# Matching a wanted minimum optical phonon frequency within crystals of four elements

Among 10 crystals of four elements, we search for one whose minimum optical phonon frequency is 148.62 cm⁻¹ within 6.00 cm⁻¹. The candidates are calculated one by one with revPBE+D3(BJ), using CP2K. For each candidate, the mean nearest-neighbour distance from earlier calculations is listed here.

```
candidate	structure	mean nearest-neighbour distance (Å)
Ba2Ag2CS	P-6m2	2.7030
LuAl2GaO6	R3	1.9192
Al2InP2N	P3m1	2.2300
Mg2GeSnO6	R3	1.9693
AlInAsP	P3m1	2.4553
AlGaIn2O6	P-6m2	1.9733
AlInBiAs	Pm	2.5856
Cd2HgTe2Se	I-4m2	2.7378
CdHgSeS	R3m	2.5658
Al2GaInO6	R3	1.9135
```

In crystals of four elements, as earlier results show, the minimum optical phonon frequency mostly decreases as the mean nearest-neighbour distance becomes larger. This served as our guide in the search.

The first candidate is Cd2HgTe2Se, and its minimum optical phonon frequency comes out as 11.91 cm⁻¹.

The last result falls short, so we go to LuAl2GaO6, where the mean nearest-neighbour distance is smaller (1.9192 Å). The calculation gives 147.90 cm⁻¹.

This crystal is the one the search was after. Finding it took two runs in total.